Tuning the density of In2TeSe (R3m) by pressure

Task: find the pressure at which the density of In2TeSe (R3m) reaches 6.62 g/cm³, within 0.05 g/cm³. Calculations with r2SCAN+rVV10 in VASP. Runs are available only at 0, 2, 4 and 8 GPa.

The first calculation, at 0 GPa, gives 5.56 g/cm³.
Because pressure raises the density, a value that is too low calls for a step toward 4 GPa. Run at 4 GPa: 6.20 g/cm³.
A line through the last two results gives about 6.6 GPa. Nearest setting is 8 GPa, result 6.64 g/cm³.
This is within the tolerance around the target of 6.62 g/cm³, so the search ends here after three runs.